**Formation energy of Hf3N4 (I-43d) as a function of share of Hf replaced by Ge**

Problem: at which share of Hf replaced by Ge does the formation energy of Hf3N4 (I-43d) reach -1.6779 eV/atom, within 0.0800 eV/atom? Calculations with PBEsol in the unnamed code answer this. The set of settings for which results can be obtained is limited to 0, 33.3, 66.7, 83.3 and 100 %.

The first run, at 33.3 %, gives -1.0863 eV/atom. Since the value exceeds the target and one run gives no direction, the next run is at 83.3 %. The result is -0.2871 eV/atom. The value moved away from the target. Turning to the other side, to 0 %, gives -1.7132 eV/atom. The result lies within the tolerance, and the search stops here, after three runs.